### Finding the biaxial strain in the (001) plane at which LaTiO3 (cubic perovskite) attains a chosen density

At what biaxial strain in the (001) plane does LaTiO3 (cubic perovskite) reach a density of 6.54 g/cm³, within 0.02 g/cm³? I addressed this with a series of PET-MAD-S 1.6 calculations in UPET 0.3.1. Calculations can be carried out only at the following settings: -2.4, -1.2, 0, +1.2 and +2.4 %.

The initial calculation at 0 % resulted in 6.42 g/cm³. The value obtained so far was too low. Since stretching a crystal usually lowers its density, I chose -2.4 % as the next setting, which gave 6.64 g/cm³.

From a linear estimate through the last two points, the target should lie at roughly -1.3 %. I chose -1.2 % as the nearest available setting, which gave 6.53 g/cm³. This lies within the tolerance around the target of 6.54 g/cm³, so I ended the search after three runs.